Search over biaxial strain in the (001) plane for a target volume per atom in CaClF (P4/nmm)

At which biaxial strain in the (001) plane does the volume per atom of CaClF (P4/nmm) come to 16.944 Å³, within 0.040 Å³? This is determined by calculations with optB88-vdW in SIESTA. Runs can only be made at the following settings: -3, -1.5, 0, +1.5 and +3 %.

Starting at +1.5 %, the result is 17.277 Å³. The result so far is too high, and stretching a crystal usually gives it more volume. On that basis the search continues with -1.5 %, which returns 16.851 Å³. Since the target falls between the values at -1.5 % and +1.5 %, 0 % is run next. Result: 17.062 Å³. Between -1.5 % and 0 % there is no further setting to try, and the target of 16.944 Å³ sits between their results without either being close enough. The nearest value is 16.851 Å³, from -1.5 %. Interpolation between the two points puts the target at about -0.8 %.